## Selecting from crystals with the wurtzite structure by density

Among 11 crystals with the wurtzite structure, we seek a density of 3.30 g/cm³, allowing a deviation of 0.20 g/cm³. Calculations with r2SCAN+D3(BJ) in GPAW proceed one candidate at a time.

The table below gives the known mean atomic mass of each candidate.

| candidate | mean atomic mass (u) |
|---|---|
| InP | 72.9 |
| CuI | 95.2 |
| BP | 20.9 |
| MgO | 20.2 |
| InAs | 94.9 |
| AlSb | 74.4 |
| HgI | 163.7 |
| AlAs | 51.0 |
| AlN | 20.5 |
| SiC | 20.0 |
| HgF | 109.8 |

Among crystals with the wurtzite structure, a higher mean atomic mass mostly goes with a higher density, as earlier results show. The search uses this relation to choose its candidates.

We begin with InP, which gives 4.78 g/cm³. The value lies above the target. We therefore choose AlAs, with a lower mean atomic mass of 51.0 u, and obtain 3.74 g/cm³. We are above the target and move to AlN, whose mean atomic mass of 20.5 u is lower. This gives 3.29 g/cm³. This crystal matches the target 3.30 g/cm³ and ends the search after three runs.